Sought is the strain along [110] under uniaxial stress at which Mn3CuAs2 (P4mm) has a volume per atom of 14.21 Å³ (within 0.01 Å³). Calculations with PET-OMat-S in UPET are used for this. No settings other than 0, +1.2, +2.4 and +3.6 % are accessible for the runs.

At 0 %, a value of 13.93 Å³ is found in the first run. Because stretching a crystal usually gives it more volume, a value that is too low indicates on which side the next setting should lie. The setting +2.4 % was taken and yielded 14.12 Å³.

The last two runs are joined by a straight line, which meets the target at about +3.5 %. The nearest setting, +3.6 %, gives 14.21 Å³. The search ends at +3.6 %, where 14.21 Å³ is obtained, after three runs.